Screening crystals of space group I-42m that contain sulfur for a target linear thermal expansion coefficient at 300 K

The task is to find which of 8 crystals of space group I-42m that contain sulfur has a linear thermal expansion coefficient at 300 K of 8.15 ×10⁻⁶/K, within 0.20 ×10⁻⁶/K. The linear thermal expansion coefficient at 300 K is calculated for one candidate at a time with PBEsol in VASP.

Earlier calculations give the following values of formation energy for the candidates.

| candidate | formation energy (eV/atom) |
|---|---|
| ZnCu2GeS4 | −0.4862 |
| Cu2ZnSnS4 | −0.4866 |
| Hf4SiGe3S4 | −1.2005 |
| Cu2HgSiS4 | −0.4399 |
| Pt4TeS3 | −0.3029 |
| Li2ZnSnS4 | −0.8991 |
| ZnAg2SnS4 | −0.3791 |
| Hf4Si3GeS4 | −1.2447 |

Earlier results show that for crystals of space group I-42m that contain sulfur the linear thermal expansion coefficient at 300 K is mostly smaller when the formation energy is higher. The choice of candidates follows this trend.

For the first candidate, Pt4TeS3, the linear thermal expansion coefficient at 300 K comes out as 2.55 ×10⁻⁶/K.

Since the value falls short of the target, the search moves to a lower formation energy and takes Hf4Si3GeS4 (−1.2447 eV/atom). Its result is 8.01 ×10⁻⁶/K.

This lies within the tolerance, which identifies this crystal as the one sought.